At which pressure does the band gap of SnPbO3 (cubic perovskite) reach 0.6 eV, within 0.1 eV? Calculations with BLYP in VASP 6.6.1 answer this. The available settings are limited to 0, 3, 6 and 9 GPa.

First run at 9 GPa: 1.4 eV.
Because the first run, at the end of the range, already came out too high, the search moves to the remaining side and continues with 6 GPa: 1.1 eV.
A linear estimate through the last two results gives about 1.0 GPa. Nearest available is 0 GPa: 0.6 eV.
That is close enough to the target, so the search stops here.